Using PBE+U in VASP, we calculate the formation energy of 12 crystals of space group R3 one by one until a value of −2.286 eV/atom, within 0.040 eV/atom, is found.

The known values of the mean atomic mass for all candidates are collected in the table below.

| candidate | mean atomic mass (u) |
|---|---|
| Cd3Ni3B4O12 | 34 |
| MgTi2MnO6 | 27 |
| FeNiBi2O6 | 63 |
| V2MnCoO6 | 31 |
| NiP3O9 | 23 |
| Cr2FeBiO6 | 46 |
| Fe3PO4F3 | 29 |
| Gd15Al4Ga | 127 |
| ScNi2SbO6 | 38 |
| CrAl2CoO6 | 26 |
| GaNi2BiO6 | 49 |
| Co3Hg3B4O12 | 46 |

Earlier results for crystals of space group R3 show that those with a higher mean atomic mass mostly have a higher formation energy. We use this to guide the choice among the candidates.

Our first calculation is for V2MnCoO6, and the result is −2.119 eV/atom.

The result lies above the target, and we therefore turn to a crystal with a lower mean atomic mass: CrAl2CoO6, whose mean atomic mass is 26 u. It gives −2.609 eV/atom.

Since the value is too low, we choose Fe3PO4F3, which has a higher mean atomic mass of 29 u. The calculation yields −2.274 eV/atom.

This crystal therefore meets the target of −2.286 eV/atom within the tolerance, and the search ends after three runs.